Among 9 niobium-doped crystals that contain nitrogen, one with a change in volume per atom of 2.12 % within 0.10 % is sought. SevenNet-l3i5 calculations in SevenNet 0.13.0, one candidate at a time.

Earlier calculations give the distance to the site's neighbours of each candidate:

| candidate | crystal structure | defect | mean distance to neighbours (Å) |
|---|---|---|---|
| Si3Ge3N8 | C2 | Nb-doped, cell of 28 atoms | 2.0046 |
| Ta2WMoN4 | P-6m2 | Nb-doped, cell of 32 atoms | 2.2234 |
| Ge3N4 | P31c | Nb-doped, cell of 28 atoms | 1.9795 |
| WN | WC type | Nb-doped, cell of 36 atoms | 2.2388 |
| TiN | rock salt | Nb-doped, cell of 32 atoms | 2.1775 |
| ZrTiCN | P4/mmm | Nb-doped, cell of 32 atoms | 2.2979 |
| Zr3SiGe2N8 | Imm2 | Nb-doped, cell of 28 atoms | 2.1383 |
| YZrN2 | R-3m | Nb-doped, cell of 28 atoms | 2.3082 |
| Si3N4 | P31c | Nb-doped, cell of 56 atoms | 1.9585 |

Among niobium-doped crystals that contain nitrogen, those with a larger distance to the site's neighbours have mostly had a smaller change in volume per atom in earlier results, which guides the search.

Nb-doped ZrTiCN first. Its change in volume per atom comes out as 0.42 %. Since the result falls short, the next pick has a smaller distance to the site's neighbours: Nb-doped Zr3SiGe2N8 at 2.1383 Å, yielding −0.97 %. The result for Nb-doped Zr3SiGe2N8 runs against the rule of thumb, showing that more than distance to the site's neighbours matters. The search continues. Since the target is undershot, the next candidate is Nb-doped Ge3N4, whose distance to the site's neighbours is smaller at 1.9795 Å, and it returns 2.87 %. A straight line through the last two results gives a distance to the site's neighbours of about 2.0105 Å. The nearest candidate left, Nb-doped Si3Ge3N8 with 2.0046 Å, gives 2.12 %. This crystal is the one looked for, and the search ends here.